### Looking through crystals of space group P3m1 that contain germanium for the net spin moment per atom we are after

The goal is a net spin moment per atom of 0.159 μB, within 0.005 μB. The candidates are 8 crystals of space group P3m1 that contain germanium. We compute them one by one using PBEsol in VASP 6.6.1. From earlier calculations, we already know the volume per atom of each candidate. Here they are.

| candidate | volume per atom (Å³) |
|---|---|
| Co5Pt3SiGe3 | 12.66 |
| Co6Ni2SiGe3 | 10.98 |
| Fe6Si3Ge2Sn | 13.55 |
| CoNi3GePb | 13.16 |
| CoNiGe | 11.24 |
| Co6Pt2SiGe3 | 12.14 |
| Co5Ni2Si2Ge2 | 11.33 |
| Co6Pd2SiGe3 | 11.97 |

Here is a rule of thumb for crystals of space group P3m1 that contain germanium. When the volume per atom is larger, the net spin moment per atom is mostly larger, too. Earlier results support this, and we use it to choose. The search begins with Co6Pd2SiGe3. Its net spin moment per atom is 0.140 μB. The value is below the target. Next comes a crystal with a larger volume per atom: Co6Pt2SiGe3, at 12.14 Å³. Its result is 0.157 μB. This is close enough to 0.159 μB. So this crystal is the one we wanted.